A crystal with an effective hole mass of 3.716 mₑ, within 0.070 mₑ, is sought among 9 crystals that contain antimony. One candidate at a time is calculated with LDA in VASP 6.6.1. The geometries used here come from an earlier relaxation with r2SCAN.

The band gap of each candidate is known from earlier calculations. The values are listed below.

| candidate | band gap (eV) |
|---|---|
| Cs2BiSbO4 (C2) | 2.213 |
| BaSrCa2Sb2O (I4mm) | 0.567 |
| Ba4Y2ScSbSe10 (Cm) | 1.030 |
| Sr3Si2Sb4 (C2/c) | 0.460 |
| Sr2Sb2S3O2 (C2/m) | 1.014 |
| K2BiSbO4 (C2) | 1.668 |
| Al5GaSb2P4 (Cm) | 0.567 |
| Sr2Ca2BiSbO (I4mm) | 0.726 |
| Mg2BiSb3O12 (Cmm2) | 0.567 |

Among crystals that contain antimony, a larger band gap mostly goes with a larger effective hole mass. This is known from earlier results. We use it to choose the next candidate.

1. For Mg2BiSb3O12, the first candidate, the effective hole mass is 1.506 mₑ.
2. Since the value is too low, K2BiSbO4 is taken next for its larger band gap of 1.668 eV. The result is 1.558 mₑ.
3. The result is below the target. A larger band gap is chosen next: Cs2BiSbO4, with 2.213 eV, which gives 3.736 mₑ.

The result agrees with the target of 3.716 mₑ within the tolerance. This crystal is the one looked for.